## Mean nearest-neighbour distance of ZrTiSe4 (P2/m) as a function of biaxial strain in the (100) plane

At which biaxial strain in the (100) plane does ZrTiSe4 (P2/m) have a mean nearest-neighbour distance of 2.576 Å, within 0.001 Å? To be answered by PBE+D3(BJ) calculations in VASP. Runs are available only at -1.5, -0.75, 0, +0.75 and +1.5 %.

Start at 0 %. Result: 2.586 Å.

Value so far is too high. Since stretching a crystal usually moves its atoms apart, the next setting is -1.5 %, which gives 2.576 Å. This is within the tolerance around the target of 2.576 Å, so the search ends here after two runs.